**Finding the biaxial strain in the (001) plane for a target maximum zone-centre phonon frequency without LO shift in AlGa2As3 (Imm2)**

This run series determines the biaxial strain in the (001) plane at which the maximum zone-centre phonon frequency without LO shift of AlGa2As3 (Imm2) reaches 342.2 cm⁻¹, within 2.0 cm⁻¹. Each run is a PET-OMat-S calculation in UPET 0.3.1. The available settings are limited to 0, +1.5, +3 and +4.5 %.

The starting setting is 0 %. The calculated value there is 345.6 cm⁻¹. The first run used the setting at one end of the range, and its value is too high. Only settings on one side of it remain. The next run uses +1.5 %. It gives 336.9 cm⁻¹. The target of 342.2 cm⁻¹ lies between the results for 0 % and +1.5 %. These two settings are neighbours in the available range. Neither result is within the tolerance. The closest is 0 %, with 345.6 cm⁻¹. A straight line between the two results reaches the target at about +0.6 %.